## Finding the strain along [0001] under uniaxial stress that gives Y2C (R-3m) a chosen electron mean free path at 300 K

Which strain along [0001] under uniaxial stress gives Y2C (R-3m) an electron mean free path at 300 K of 5.06 nm, within 0.08 nm? Runs with PBEsol in the unnamed code settle it. The search is limited to -3, -1.5, 0, +1.5 and +3 %, as runs at other settings are not possible.

A run at 0 % yields 4.11 nm. This falls short of the target. To find the direction, a second run is made at +1.5 %. The result is 4.56 nm. By a straight line through the last two points, the target lies at about +3.2 %. +3 % is the nearest setting and gives 5.03 nm. The result lies within the tolerance, so no further run is needed.